Going through crystals of space group Cmmm to hit a chosen degree of spin polarisation near the Fermi level

We're looking among 11 crystals of space group Cmmm for one with a degree of spin polarisation near the Fermi level of 28 %, to within 2 %. We work through them one by one, using LDA in SIESTA. All structures had already been relaxed with PBEsol before these calculations.

We already have the mean atomic mass for every candidate, listed below.

| candidate | mean atomic mass (u) |
|---|---|
| Fe2NiPt | 91 |
| MnCo2Pt5 | 144 |
| NbVSe4 | 77 |
| MnCo2Ni5 | 58 |
| Fe4Co5Pt | 71 |
| MnNi2Pt3Ru2 | 120 |
| VMnO4 | 28 |
| Fe2CoPt | 91 |
| TiVO4 | 27 |
| MnCrO4 | 28 |
| MnCo2Pd5 | 88 |

For crystals of space group Cmmm, a higher mean atomic mass has mostly gone with a lower degree of spin polarisation near the Fermi level in earlier results, so that's a useful guide here. Starting with MnCrO4, the result is 53 %. Since the result is above the target, we pick MnCo2Ni5 with its higher mean atomic mass of 58 u. That gives 29 %. So this is the crystal we were looking for.